Question: which of 14 crystals of space group I4/mmm that contain oxygen reaches a band gap of 2.144 eV, to within 0.200 eV? Candidates are run one after another with mBJ in VASP 6.6.1. The structures used here come from an earlier relaxation with r2SCAN.

We already have the mean atomic mass for all candidates, as shown here:

```
candidate,mean atomic mass (u)
Ba2ZrO4,61
TlO,110
GaO,43
Ba4Zr2HfTiO12,58
Zr2Pb3O7,76
Ba2PdPbO4,82
Sr4As2O,74
Sr2SiO4,38
AlO,21
CsCuO,71
Ba3Sn2O7,63
Ba3PdO4,73
Li2La2Si3O10,32
InO,65
```

Earlier results for crystals of space group I4/mmm that contain oxygen show that those with a higher mean atomic mass mostly have a smaller band gap. This helps decide which candidate to try next.

The first candidate is Ba2ZrO4, with a band gap of 4.023 eV.

The result is above the target, so the next candidate should have a higher mean atomic mass. Ba2PdPbO4, with 82 u, comes out at 0.000 eV.

The last two results, joined by a straight line, point to a mean atomic mass near 71 u. Of the remaining crystals, CsCuO fits best (71 u). Its result is 1.816 eV.

That is too low, so next comes a crystal with a lower mean atomic mass: InO, at 65 u. It gives 1.897 eV.

Since that is too low, we pick Ba3Sn2O7, whose mean atomic mass is lower at 63 u. Its result is 3.143 eV.

We stopped here without finding a suitable crystal. Judging by the data collected and the rule that guided the choices, a mean atomic mass from 63 u to 65 u is what's needed. None of the candidates not yet computed sits in that window. The best we got was 1.897 eV, for InO.